Among 8 films that contain arsenic, I looked for one with an ionisation energy of 5.79 eV, within 0.03 eV, calculating one at a time with r2SCAN in GPAW 26.7.0. For the geometries, I used structures relaxed with PBE. The table below collects the band gap of the candidates from earlier calculations.

\begin{tabular}{lrrr}
\hline
candidate & crystal structure & film & band gap (eV) \\
\hline
Ga5Sb2As3(110) & – & 10 Å, Sb at the surface & 0.64 \\
Ga5SbAs4(010) & Cm & 8.3 Å & 1.37 \\
Ga3As2P(010) & Imm2 & 12.0 Å & 1.34 \\
Cd2Si2BiAs3(11-20) & – & 8 Å, Bi at the surface & 0.38 \\
LiGaAsI(11-20) & R3m & 10.4 Å & 1.32 \\
AlGa2As2P(11-20) & P3m1 & 4.0 Å & 2.15 \\
CdSiAs2(11-20) & – & 8 Å, As at the surface & 0.52 \\
GaInAsP(11-20) & R3m & 8.3 Å & 1.55 \\
\hline
\end{tabular}

The guide here was a trend from earlier results for films that contain arsenic, in which a larger band gap mostly comes with a higher ionisation energy.

First up was Ga3As2P(010), with a result of 5.29 eV.

Too low, so I picked GaInAsP(11-20), whose band gap of 1.55 eV is larger. Its result was 5.39 eV.

With the result too low, AlGa2As2P(11-20) came next because of its larger band gap (2.15 eV). It gave 5.77 eV.

That puts it within the tolerance, so I stopped the search with this crystal.